The search is for one of 15 crystals that contain tungsten with a minimum direct gap of 1.174 eV, give or take 0.020 eV. Each candidate is calculated in turn with rVV10 in the unnamed plane-wave code. We can start from earlier results, which give the following values of volume per atom for the candidates.

| candidate | volume per atom (Å³) |
|---|---|
| W2SeS3 (P3m1) | 19.25 |
| W2TeSe3 (Imm2) | 22.78 |
| W3MoSe8 (Imm2) | 21.37 |
| WS2 (R3m) | 18.57 |
| W3MoSe2S6 (P3m1) | 19.25 |
| WMoSe4 (Pmma) | 21.37 |
| W2MoS6 (P3m1) | 18.54 |
| WMoTe3S (C2/m) | 24.52 |
| W2Mo3Se7S3 (Cm) | 20.52 |
| WMoTe4 (Cmm2) | 27.11 |
| WMo3Te8 (Imm2) | 26.60 |
| W3Te5Se (Cm) | 25.95 |
| WTeSe (Cm) | 24.04 |
| WMo3Te3Se5 (P3m1) | 23.20 |
| W2TeSe3 (Cm) | 22.74 |

Previous results give us a rule of thumb for crystals that contain tungsten. When their volume per atom is larger, their minimum direct gap is mostly smaller, and this guides the choice. Our first calculation, for W2MoS6, gives 1.408 eV. That is too high, so the next pick has a larger volume per atom: W2Mo3Se7S3, at 20.52 Å³. It gives 1.409 eV. Contrary to the rule of thumb, W2Mo3Se7S3 takes us further from the target. The volume per atom is clearly not the whole story, but the search continues. Being above the target, this points to a crystal with a larger volume per atom, and W2TeSe3 (Imm2), at 22.78 Å³, yields 0.921 eV. The value lies below the target. A crystal with a smaller volume per atom should help, so W3MoSe8 (21.37 Å³) is next, giving 1.176 eV. That settles it: this crystal is the one we were after.